Which of 13 crystals of space group Cm has a minimum optical phonon frequency of 90.81 cm⁻¹, within 2.00 cm⁻¹? We answer this by calculating candidates one by one with MACE-MPA-0+D3(BJ) in MACE. The candidates and their known mean atomic mass are these:

| candidate | mean atomic mass (u) |
|---|---|
| Sc3Al4GaN8 | 26.5 |
| Lu4S5O | 87.6 |
| W2TeSe2S | 114.2 |
| InCdAgSe3 | 95.3 |
| Al4Ga4PN7 | 32.2 |
| TaNb2P3 | 76.6 |
| ScAl3O6 | 22.2 |
| MgZn4CdO6 | 41.2 |
| Zn5Te3Se2 | 86.8 |
| Hf2SeS3 | 88.7 |
| Bi2Sb4Te9 | 136.9 |
| Pt2SnSe3S3 | 93.6 |
| Sb4AsTe4Br | 115.2 |

In earlier results for crystals of space group Cm, the mean atomic mass and the minimum optical phonon frequency mostly move in opposite directions, those with a higher mean atomic mass having a lower minimum optical phonon frequency. We follow this trend in choosing. The search opens with Zn5Te3Se2, whose minimum optical phonon frequency is 44.92 cm⁻¹. The result is too low. Following the rule of thumb, we pick Sc3Al4GaN8, which has a lower mean atomic mass of 26.5 u, and obtain 110.86 cm⁻¹. Following a straight line through the previous two results leads to a mean atomic mass of about 44.8 u, so the next candidate is MgZn4CdO6, at 41.2 u. It gives 56.43 cm⁻¹. The last two results, taken along a straight line, point to a mean atomic mass of about 31.9 u. Among those left, Al4Ga4PN7 with 32.2 u is nearest, and it gives 91.89 cm⁻¹. This is the crystal that was sought, so the search ends here.